Which pressure gives NbWO4 (P2_1/c) a lattice parameter a of 4.9840 Å, within 0.0020 Å? Runs with PBE in VASP are carried out until this is settled. The setup permits calculations at 0, 2, 4 and 6 GPa, and no other values can be chosen.

The run at 0 GPa serves as a starting point and gives 5.0270 Å. The value obtained so far is too high. Since pressure usually shortens the lattice parameters, the next run uses 2 GPa, which gives 5.0129 Å.

A linear estimate from the last two runs places the target near 6.1 GPa. We therefore run at 6 GPa, the closest setting available, and obtain 4.9850 Å. This agrees with the target of 4.9840 Å within the tolerance, which concludes the search after three runs.